Here the pressure is varied until the elastic constant C12 of BeTe (zinc blende) comes to 56.0 GPa, allowing 1.0 GPa either way. Each run is a PBEsol calculation in Quantum ESPRESSO 7.5. The set of settings is fixed at 0, 2, 4 and 6 GPa, and runs outside that set are not possible.

The first run, at 0 GPa, gives 40.8 GPa. The first run used a setting at one end of the range, and its value came out too low. That leaves only the settings on one side, so the next run uses 4 GPa. It gives 55.6 GPa. This result is close enough to 56.0 GPa, and the search ends after two runs.